## Finding the strain along [11-20] under uniaxial stress at which LiNbO3 (R3c) reaches a chosen volume per atom

For LiNbO3 (R3c), we look for the strain along [11-20] under uniaxial stress that brings the volume per atom to 10.94 Å³, allowing a tolerance of 0.01 Å³. Each run is a calculation with PBE in the unnamed plane-wave code. We should keep in mind that runs can only be made at the following settings: 0, +0.8, +1.6 and +2.4 %.

The first run, at 0 %, gives 10.90 Å³. The value so far is too low. Since stretching a crystal usually gives it more volume, the next setting should lie on the side this indicates, and so we take +0.8 %, which gives 10.94 Å³. With this the target of 10.94 Å³ is reached within the tolerance, and the search ends after two runs.